### Searching among crystals that contain aluminium for a given maximum zone-centre phonon frequency without LO shift

Among 14 crystals that contain aluminium, which reaches a maximum zone-centre phonon frequency without LO shift of 259.84 cm⁻¹ to within 20.00 cm⁻¹? SevenNet calculations with SevenNet-0, one candidate at a time, will tell. For every candidate, the volume per atom is already available from previous calculations and is listed below.

```
candidate           volume per atom (Å³)
TiAlBi2O6 (P4/mmm)                  11.9
GaAlSb2 (R3m)                       30.2
TaAl12 (Im-3)                       16.9
AlGa2AsP2 (P3m1)                    21.7
Al2CoIr (P4/mmm)                    12.7
AlC2N (P222_1)                       8.2
Al6CoPt3 (P3m1)                     15.7
Al3InSb2P2 (R3m)                    26.8
ScAlO3 (R-3)                        10.3
Ba3Al2SnO8 (Cm)                     14.4
SrLaAlO4 (I4mm)                     12.9
ScAl2GaN4 (P3m1)                    11.8
Al4Co (R-3m)                        15.0
InAlSb2 (P3m1)                      33.2
```

The volume per atom serves as a guide here, since earlier results for crystals that contain aluminium show that a larger volume per atom mostly comes with a lower maximum zone-centre phonon frequency without LO shift.

We start with SrLaAlO4 and obtain 628.82 cm⁻¹. Too high, so next comes a crystal with a larger volume per atom: Al3InSb2P2, at 26.8 Å³. It gives 423.86 cm⁻¹. The result is above the target. We move to a larger volume per atom and take InAlSb2 (33.2 Å³), which gives 273.77 cm⁻¹. InAlSb2 meets the target with 273.77 cm⁻¹, after three runs.